A crystal with the wanted mean nearest-neighbour distance among crystals of space group Pmmm

Which of these 12 crystals of space group Pmmm has a mean nearest-neighbour distance of 1.936 Å, within 0.030 Å? The mean nearest-neighbour distance is calculated with PBEsol in VASP, one candidate at a time.

Here is the mean atomic mass of every candidate, known beforehand:

| candidate | mean atomic mass (u) |
|---|---|
| FeNi3 | 57.98 |
| CuAgPdSn | 99.14 |
| HfCoSi2 | 73.40 |
| Ta3VSi4 | 88.27 |
| Pb6Te3SeS2 | 147.42 |
| Ti2NbVN4 | 36.95 |
| Co3PdSi8 | 42.32 |
| Ti2GeSnO8 | 34.59 |
| GaPtRe2 | 159.31 |
| ZrNb3Si4 | 60.29 |
| InSnIO3 | 68.07 |
| HfTaNb2O8 | 56.10 |

For crystals of space group Pmmm, earlier results point to a rule: a higher mean atomic mass usually means a larger mean nearest-neighbour distance. That guides the choice of candidates. The first candidate is ZrNb3Si4, with a mean nearest-neighbour distance of 2.606 Å. That is too high, so next comes a crystal with a lower mean atomic mass: Ti2NbVN4, at 36.95 u. It gives 2.079 Å. Too high. We move to a lower mean atomic mass and try Ti2GeSnO8 (34.59 u), which gives 1.947 Å. That fits, so the search stops with this crystal.